Which biaxial strain in the (010) plane puts the density of SnPb2Te2Se (Imm2) at 7.24 g/cm³, within 0.01 g/cm³? Calculations with CHGNet 0.3.0 in the chgnet package settle it. Runs are only available at -1.6, -0.8, 0, +0.8 and +1.6 %.

First run at 0 %, result 7.33 g/cm³. Since stretching a crystal usually lowers its density and the value so far is too high, +1.6 % is the next setting to try. It gives 7.24 g/cm³. This is within the tolerance, and the search is done.